### On the biaxial strain in the (001) plane required for a prescribed density of Ga2AsP (P-4m2)

We determine the biaxial strain in the (001) plane at which the density of Ga2AsP (P-4m2) reaches 4.764 g/cm³ to within 0.006 g/cm³, using PBEsol calculations performed with ABINIT. The available runs are restricted to settings of 0, +0.75, +1.5 and +2.25 %.

We begin at +1.5 %, which gives 4.689 g/cm³.

The value obtained so far is too low. Since stretching a crystal usually lowers its density, the next run used +0.75 %, which gave 4.726 g/cm³.

A linear estimate based on the last two runs places the target near -0.02 %. The closest available setting is 0 %, which yields 4.765 g/cm³.

This falls within the tolerance, and the search is accordingly concluded.